The question was at which biaxial strain in the (001) plane the mean nearest-neighbour distance of GaAs (zinc blende) would reach 2.537 Å, within 0.002 Å, and we answered it with GFN1-xTB calculations in tblite. Only the settings 0, +1.5, +3 and +4.5 % are admissible for the calculations.

At 0 %, the starting point, the calculation gave 2.501 Å. Since stretching a crystal usually moves its atoms apart, and our value was too low, we went to +1.5 % next. It came out at 2.513 Å. Joining the last two results with a straight line pointed to about +4.5 % for the target. The run at +4.5 %, the nearest available setting, gave 2.538 Å. This was close enough to 2.537 Å, so no further runs were needed.